Which thickness of a film with (11-20) faces gives B2PN (R3m) the wanted mean nearest-neighbour distance

The target is a mean nearest-neighbour distance of 1.6388 Å for B2PN (R3m), within 0.0030 Å, and the setting to find is the thickness of a film with (11-20) faces. The runs used r2SCAN in VASP. The available settings for runs are 5.8, 7.2, 8.6 and 10.1 Å, and no others.

The first run, at 7.2 Å, gives 1.6317 Å. This is below the target, and the direction is not yet known. A second run at 10.1 Å gives 1.6406 Å. That is close enough to 1.6388 Å, so no further runs are needed.